## Locating the strain along [100] under uniaxial stress that yields a desired mean nearest-neighbour distance for FeCoB (Amm2)

For FeCoB (Amm2), we vary the strain along [100] under uniaxial stress until the mean nearest-neighbour distance matches 2.106 Å to within 0.001 Å, calculated with PBE in VASP. No setting other than -3, -1.5, 0, +1.5 and +3 % can be sampled.

We start at -1.5 % and obtain 2.087 Å.
0 % is chosen next because the value is too low and stretching a crystal usually moves its atoms apart. This run gives 2.093 Å.
A straight line through the last two runs reaches the target at about +3.3 %. The nearest available setting, +3 %, gives 2.106 Å.
No further adjustment is required, as this result meets the tolerance.